At which strain along [0001] under uniaxial stress does the volume per atom of CuS (P6_3/mmc) reach 17.590 Å³, within 0.020 Å³? We answer this with PBE calculations in VASP 6.6.1. Runs are possible only at 0, +1.2, +2.4 and +3.6 %, so the answer is limited to these settings.

At 0 %, the first result is 17.270 Å³.

Setting +2.4 % is tried next and gives 17.589 Å³. The choice follows from the last result being too low, since stretching a crystal usually gives it more volume. This is within the tolerance, so the search stops here.